Search over biaxial strain in the (100) plane for a chosen strain normal to the plane in Si7Ge (Amm2)

At which biaxial strain in the (100) plane does the strain normal to the plane of Si7Ge (Amm2) come to -0.227 %, within 0.050 %? Calculations with LDA in CP2K 2026.2 are used to answer this. Calculations are available only at the following settings: -1, -0.5, +0.5 and +1 %.

A first calculation at +1 % gives -0.471 %. It is known that a crystal that is stretched in a plane usually gets thinner across it. With the current value too low, the next run therefore uses +0.5 % and returns -0.245 %. The result agrees with the target of -0.227 % within the tolerance, so the search stops here.